For HgI (I4/mmm), the band gap is to be brought to 2.23 eV, within 0.02 eV, by choice of biaxial strain in the (001) plane. Each run is a calculation with DD-r2SCANH in VASP. The geometries come from an earlier relaxation with HSE06+D3. The set of settings for which results can be obtained is limited to -3, -2, -1 and 0 %.

The first run, at 0 %, gives 2.66 eV. The first run lies at a limit of the range, and its result is too high. Only one direction is left. The run at -2 % gives 2.39 eV. A line through the last two points meets the target at about -3.2 %. The run at -3 %, the nearest setting, yields 2.24 eV. The tolerance is met, so no further run is needed.